# Identifying a crystal with a required mean nearest-neighbour distance among crystals of two elements

Which of 11 crystals of two elements has a mean nearest-neighbour distance of 2.6073 Å within 0.0500 Å? To answer this, candidates were calculated one after another using PBE+D3(BJ) as implemented in VASP 6.6.1. The candidates and their known mean atomic mass are as follows.

| candidate | structure | mean atomic mass (u) |
|---|---|---|
| GeS2 | Ibam | 45.6 |
| Li2C3 | C2/m | 10.0 |
| CuI | R3m | 95.2 |
| HgO | Pnma | 108.3 |
| LiCu2 | P6/mmm | 44.7 |
| BaSb2 | P2_1/m | 127.0 |
| GaAs | Pa-3 | 72.3 |
| TaS2 | fluorite | 81.7 |
| K2Te3 | Pnma | 92.2 |
| VF4 | Cmmm | 25.4 |
| SnAs | rock salt | 96.8 |

For crystals of two elements, earlier calculations indicate that the mean nearest-neighbour distance is mostly larger where the mean atomic mass is higher. This relation informed the order in which candidates were examined.

The first calculation, for GeS2, yields a mean nearest-neighbour distance of 2.2425 Å. As the result falls short of the target, we turned to GaAs, whose mean atomic mass is higher (72.3 u). The calculated value is 2.4394 Å. From the last two results, a linear estimate gives a mean atomic mass of approximately 95.1 u. Among the candidates not yet calculated, CuI (95.2 u) is nearest, and its value is 2.5825 Å. This is the crystal sought, identified after three runs.